## Finding the biaxial strain in the (100) plane that gives Zn3Se2S (Cmc2_1) the density I want

The aim is to locate the biaxial strain in the (100) plane for which the density of Zn3Se2S (Cmc2_1) comes to 5.115 g/cm³ within 0.010 g/cm³, using r2SCAN in VASP 6.6.1. The choice is restricted to -4.5, -3, -1.5 and 0 %, since those are the only settings at which runs can be made.

At 0 %, the first result is 4.940 g/cm³. At this point the result is too low. We know that stretching a crystal usually lowers its density, so the search moves to -1.5 %, and that run gives 5.028 g/cm³.

Drawing a straight line through the two most recent points puts the target near -3.0 %, so the next run is at -3 %, the closest setting available, and it yields 5.109 g/cm³. This is close enough to the target of 5.115 g/cm³, and the search ends after three runs.

All of the runs mentioned so far are collected below, in the order in which they were made.

```
strain (%),density (g/cm³)
0,4.940
-1.5,5.028
-3,5.109
```